The question is which of 10 crystals that contain indium has a band gap of 1.1 eV, within 0.1 eV. I calculated the band gap for one candidate at a time, with G0W0@HSE06 in VASP 6.6.1. Before these calculations, the structures were relaxed with HSE06.

The candidates and their known mean atomic mass:

<table>
<tr><th>candidate</th><th>structure</th><th>mean atomic mass (u)</th></tr>
<tr><td>GaInAg2TeSe3</td><td>P1</td><td>96</td></tr>
<tr><td>AlInAs2</td><td>P3m1</td><td>73</td></tr>
<tr><td>InAlSb2</td><td>P3m1</td><td>96</td></tr>
<tr><td>NbInO4</td><td>P2/c</td><td>45</td></tr>
<tr><td>Al3InP4</td><td>Amm2</td><td>40</td></tr>
<tr><td>CuInS2</td><td>I-42d</td><td>61</td></tr>
<tr><td>Sc2InN3</td><td>I4/mmm</td><td>41</td></tr>
<tr><td>Al4InSb4P</td><td>I-4</td><td>74</td></tr>
<tr><td>AgInTe2</td><td>I-42d</td><td>119</td></tr>
<tr><td>InAlN2</td><td>P3m1</td><td>42</td></tr>
</table>

The choice was guided by earlier results for crystals that contain indium. In those, a higher mean atomic mass mostly came with a smaller band gap. The first candidate is NbInO4. Its band gap comes out as 5.4 eV. The result is above the target. I moved to a crystal with a higher mean atomic mass, AgInTe2 with 119 u. It comes out at 1.1 eV. That matches the target of 1.1 eV. The search ends with this crystal, after two runs.